Which strain along [11-20] under uniaxial stress gives LaAlO3 (R-3c) the wanted band gap

We searched for the strain along [11-20] under uniaxial stress that gave LaAlO3 (R-3c) a band gap of 3.63 eV, within 0.01 eV. The calculations used PBEsol in the unnamed plane-wave code. The answer had to come from runs at 0, +0.75, +1.5 and +2.25 %. Those were the only settings allowed.

We started at 0 %. The result was 3.94 eV.

The first run had used the setting at one end of the range. Its result was too high. Only settings on one side were left. The next was +0.75 %. It gave 3.71 eV.

We had moved the right way, though not enough. A run at +1.5 % gave 3.68 eV.

A straight line through the last two runs reached the target at about +2.75 %. The nearest available setting was +2.25 %. It gave 3.64 eV.

This was within the tolerance. The search stopped.